# Progress on finding the biaxial strain in the (100) plane that gives RhIrO4 (Cmmm) the wanted volume per atom

Our aim was to locate the biaxial strain in the (100) plane at which RhIrO4 (Cmmm) has a volume per atom of 10.625 Å³, allowing a deviation of 0.030 Å³, and we did this through a series of PW91 calculations in SIESTA. Our runs are restricted to -2, -1, 0, +1 and +2 %, which means any answer must come from among these points.

At 0 %, the first calculation returned 10.796 Å³.

Since stretching a crystal usually gives it more volume, and the value found so far was too high, the search shifted to −1 %, where the result was 10.634 Å³. That is close enough to the target of 10.625 Å³, and no further runs were needed.